Screening crystals of space group Pm-3m that contain nitrogen for a wanted density

Target: a density of 13.66 g/cm³, within 0.40 g/cm³, for one of 15 crystals of space group Pm-3m that contain nitrogen. Calculations are done one at a time with PET-MAD-S 1.6 in UPET.

Candidates with their known mean atomic mass:

| candidate | mean atomic mass (u) |
|---|---|
| Mg3GaN | 31 |
| Zr4C3N | 52 |
| ZrNb3N4 | 53 |
| Sc4CN3 | 29 |
| Hf4CN3 | 96 |
| La3AlN | 92 |
| YAl3N4 | 28 |
| Hf4BN3 | 96 |
| Hf3CuN4 | 82 |
| TiNb3N4 | 48 |
| Mg3H3N | 13 |
| ZrHf3N4 | 85 |
| HfNb3N4 | 64 |
| ZrTi3N4 | 36 |
| Ga3InN4 | 48 |

Choice of candidate uses a trend from earlier results: among crystals of space group Pm-3m that contain nitrogen, those with a higher mean atomic mass mostly have a higher density. The first calculation, for Mg3H3N, gives 2.05 g/cm³. The result is below target. Next comes Hf4CN3, whose mean atomic mass is higher at 96 u, and it gives 13.45 g/cm³. This crystal fits the target, and the search ends after two runs.